The question for SrS (rock salt) is which pressure gives a lattice thermal conductivity at 300 K of 20.71 W/(m K) within 0.90 W/(m K). Runs with PBEsol in VASP 6.6.1 settle it. The setting can take the values 0, 2, 4, 6 and 8 GPa, and runs at intermediate settings are not possible.

Starting from 0 GPa, the calculation returns 12.66 W/(m K).

Run one was made at the edge of the available settings. Its value was too low, which leaves settings on one side only. Setting 2 GPa comes next and gives 15.93 W/(m K).

A straight line through the last two runs reaches the target at about 4.9 GPa. The nearest available setting is 4 GPa, which gives 20.28 W/(m K).

This is within the tolerance, so the search stops here.

The runs from this report are summarised below in the order they were made.

| pressure (GPa) | lattice thermal conductivity at 300 K (W/(m K)) |
|---|---|
| 0 | 12.66 |
| 2 | 15.93 |
| 4 | 20.28 |